# Selecting from films with (001) faces that contain carbon by surface energy

This search goes through 10 films with (001) faces that contain carbon, calculating the surface energy of each in turn with r2SCAN in the unnamed code, until one reaches 0.682 J/m² within 0.100 J/m².

Known values of the mean nearest-neighbour distance, from earlier calculations, for each candidate:

```json
[
  {"candidate": "Si2C(001)", "crystal structure": "Fd-3m", "film": "8.1 Å", "mean nearest-neighbour distance (Å)": 1.9932},
  {"candidate": "CO2(001)", "crystal structure": "P4_12_12", "film": "4.2 Å", "mean nearest-neighbour distance (Å)": 1.2861},
  {"candidate": "Ti6CN5(001)", "crystal structure": "Cmmm", "film": "12.8 Å", "mean nearest-neighbour distance (Å)": 2.0777},
  {"candidate": "TiC(001)", "crystal structure": "rock salt", "film": "4.3 Å", "mean nearest-neighbour distance (Å)": 2.0798},
  {"candidate": "CaC2(001)", "crystal structure": "I4/mmm", "film": "15.8 Å", "mean nearest-neighbour distance (Å)": 1.6859},
  {"candidate": "Ta2VC3(001)", "crystal structure": "Immm", "film": "9.2 Å", "mean nearest-neighbour distance (Å)": 2.1013},
  {"candidate": "Ta2C(001)", "crystal structure": "Fd-3m", "film": "8.8 Å", "mean nearest-neighbour distance (Å)": 2.1488},
  {"candidate": "Ta4NbC4(001)", "crystal structure": "I4/m", "film": "8.9 Å", "mean nearest-neighbour distance (Å)": 2.1341},
  {"candidate": "WMoC(001)", "crystal structure": "P2_12_12", "film": "12.0 Å", "mean nearest-neighbour distance (Å)": 2.0790},
  {"candidate": "ScC(001)", "crystal structure": "rock salt", "film": "13.9 Å", "mean nearest-neighbour distance (Å)": 2.3101}
]
```

For films with (001) faces that contain carbon, a larger mean nearest-neighbour distance has mostly gone with a higher surface energy in earlier results. The choice is guided by that.

For Ta2VC3(001), the first candidate, the surface energy is 3.622 J/m². Above target, so the search moves to a smaller mean nearest-neighbour distance: CO2(001) at 1.2861 Å gives −0.617 J/m². Since the result falls short of the target, CaC2(001) follows, with a larger mean nearest-neighbour distance of 1.6859 Å, and yields 0.712 J/m². That matches the target of 0.682 J/m², so this is the crystal the search was looking for. Total: three runs.